The question addressed here is what biaxial strain in the (100) plane gives SrRuO3 (C2/m) a volume per atom of 13.195 Å³, to within 0.010 Å³. Each step is a calculation with MACE-MPA-0, carried out in MACE. The available settings are limited to -2, -1, 0, +1 and +2 %.

The first run, at 0 %, gives 13.239 Å³. The current value is too high, and stretching a crystal usually gives it more volume. The search therefore continued with -2 %, which produced 13.136 Å³. Drawing a straight line through the last two results puts the target near -0.9 %. At -1 %, the nearest setting available, the value is 13.191 Å³. This meets the target within the tolerance, and the search finished after three runs.